Finding a crystal with a target effective hole mass among crystals that contain gallium

The task is to find, among 16 crystals that contain gallium, a crystal with an effective hole mass of 2.73 mₑ within 0.10 mₑ. We calculate one candidate after another with r2SCAN, using VASP 6.6.1. The crystal structures come from an earlier relaxation with PBE. Earlier calculations supply the band gap for all candidates, and I list them here.

| candidate | structure | band gap (eV) |
|---|---|---|
| Al2Ga2As3N | C2 | 0.73 |
| YGaO3 | P3m1 | 1.60 |
| YGaO3 | R3c | 4.09 |
| AlGaSbP | Pmm2 | 0.50 |
| Ba4TaGaO8 | C2/m | 3.50 |
| Al3Ga2SbAs4 | R3m | 0.33 |
| AlGaPN | Pmc2_1 | 1.12 |
| GaInP2 | P3m1 | 0.96 |
| AlGaInP3 | Imm2 | 1.78 |
| AlGaIn2O6 | P-6m2 | 2.19 |
| Al3Ga2BN6 | P3m1 | 3.25 |
| GaInTeS | Pm | 1.31 |
| GaTlSe2 | I4/mcm | 0.91 |
| Al2GaBN4 | P3m1 | 3.69 |
| YAlGa4N6 | P3m1 | 2.15 |
| GaAlN2 | P-4m2 | 3.15 |

Earlier results for crystals that contain gallium show that those with a larger band gap mostly have a larger effective hole mass. I use this to guide the choice. Our first calculation treats YAlGa4N6 and gives an effective hole mass of 0.67 mₑ. To raise the result, we look for a crystal with a larger band gap. Al2GaBN4, at 3.69 eV, gives 0.66 mₑ. For Al2GaBN4, the result departs from the target, which the rule of thumb does not predict. Other factors besides the band gap play a role, so we continue. Because the result is too low, we move to a larger band gap and choose YGaO3 (R3c) (4.09 eV). Its result is 2.72 mₑ. This matches 2.73 mₑ within the tolerance, so the search ends here after three runs.